Tuning the mean nearest-neighbour distance of LuCrFeO4 (R3m) by strain along [0001] under uniaxial stress

This search looks for the strain along [0001] under uniaxial stress that brings the mean nearest-neighbour distance of LuCrFeO4 (R3m) to 2.027 Å. A deviation of up to 0.001 Å is accepted. All runs use PBE in VASP. Only the settings 0, +1.2, +2.4 and +3.6 % were available for the runs.

We begin at 0 %. The result is 2.016 Å. The value obtained so far is too low. Since stretching a crystal usually moves its atoms apart, the search moves to +2.4 %. This run gives 2.027 Å. The result is within the tolerance. No further runs are needed.